Calculations with PBE in GPAW locate the share of Ta replaced by Nb at which the density of TaB2 (P6/mmm) comes to 8.584 g/cm³, accepting a deviation of 0.300 g/cm³. We compute this quantity only at 0, 33.3, 66.7 and 100 %.

We start at 33.3 % and obtain 10.391 g/cm³. This is too high, and a single run does not show which way to go, so we add a second run at 0 %, which gives 12.158 g/cm³. The straight line through the two most recent points crosses the target at roughly 67 %. Running at 66.7 %, as close as the settings allow, gives 8.626 g/cm³. With this value inside the tolerance around the target of 8.584 g/cm³, the search concludes.

The table below lists all runs described above in the order in which we performed them.

```
share replaced (%),density (g/cm³)
33.3,10.391
0,12.158
66.7,8.626
```